The task is to find the biaxial strain in the (11-20) plane that brings the mean nearest-neighbour distance of Ga2InSb2As (P3m1) to 2.652 Å, within 0.001 Å, using MACE-MPA-0 in MACE 0.3.16. Here the choice is fixed in advance: a run is possible at -0.5, 0, +0.5 and +1 % and at no other setting.

Our first run is at 0 %, and it returns 2.661 Å.

So far the result is too high. We know that stretching a crystal usually moves its atoms apart. That points us to -0.5 %, which comes out at 2.652 Å.

Here the result is inside the tolerance, and the search is done after two runs.